## A step-by-step search among crystals of space group Pm for a target effective hole mass

Our task is to find a crystal. It should have an effective hole mass of 2.233 mₑ, within 0.080 mₑ. The candidates are 12 crystals of space group Pm, and we calculate them one by one with GLLB-SC in GPAW 26.7.0. Keep in mind how the structures were prepared. They were relaxed earlier with r2SCAN.

We already know the minimum direct gap for every candidate from earlier calculations. Here they are.

```
candidate	minimum direct gap (eV)
Ga7BP8	1.753
ZnCd3Se4	1.499
Ta3VO10	2.968
MgZn3O4	2.976
Si11Ge5	0.943
Ge2Sn6Te2Se5S	1.445
ZrWO5	2.427
HfTi2SiO8	3.759
ZnCd3S4	2.512
AlGaIn2N4	1.572
ZnCd2HgS4	1.782
Sn6Pb2Te2Se5S	1.530
```

We can use earlier results for crystals of space group Pm. In these, a larger minimum direct gap usually comes with a larger effective hole mass. So the minimum direct gap helps us choose.

We start with ZnCd2HgS4. The calculation gives 0.411 mₑ. The result is below what we want. We turn to Ta3VO10, which has a larger minimum direct gap of 2.968 eV. Its calculation gives 3.593 mₑ. By a straight line through the last two points, the target lies near 2.461 eV in minimum direct gap. ZrWO5 (2.427 eV) is nearest and gives 2.210 mₑ. This crystal fits. The search is over.